**Search over pressure for the target minimum direct gap of GaN (wurtzite)**

At which pressure does the minimum direct gap of GaN (wurtzite) reach 1.809 eV, within 0.020 eV? We answer this with PBE calculations in FLEUR. Only the settings 0, 2.5, 5, 7.5 and 10 GPa are available for runs.

The search begins at 0 GPa, with a result of 1.723 eV.
An extreme setting gives the first value, and that value is too low. The search therefore continues on the one remaining side with 2.5 GPa, which returns 1.818 eV.
That is within the tolerance, which ends the search after two runs.
By interpolation, the runs give about 2.26 GPa as the setting for exactly 1.809 eV.